Using PBEsol in GPAW 26.7.0, we determine at which biaxial strain in the (001) plane the density of MnTl2GeTe4 (I-42m) comes to 7.54 g/cm³, within 0.02 g/cm³. For this question, results exist at -2.4, -1.2, 0, +1.2 and +2.4 % only.

The first run, at 0 %, gives 7.47 g/cm³.

Because stretching a crystal usually lowers its density, a result that is too low tells us which side to search on. The next run uses -1.2 % and gives 7.59 g/cm³.

No available setting meets the target. Of the neighbouring settings -1.2 % and 0 %, whose results bracket 7.54 g/cm³, neither is close enough, and -1.2 % comes nearest with 7.59 g/cm³. Linear interpolation between them puts the target at about -0.7 %.